At which biaxial strain in the (0001) plane does the minimum direct gap of ZnS (P6_3mc) reach 3.220 eV, within 0.005 eV? HSE06@PBE calculations in GPAW 26.7.0 are used to find out. The calculations start from structures that had already been relaxed with PBE. The accessible settings are limited to -1.6, -0.8, 0, +0.8 and +1.6 %.

We start at +0.8 % and obtain 3.117 eV.

This is too low, and one run does not show which way to go. A second run at 0 % gives 3.182 eV.

The last two runs, joined by a straight line, point to about −0.47 %. At −0.8 %, the nearest setting available, the result is 3.206 eV.

A straight line through the last two runs reaches the target at about −1.27 %. The nearest available setting is −1.6 %, which gives 3.218 eV.

With the result this close to 3.220 eV, within the tolerance, no further runs are needed. The search took four runs.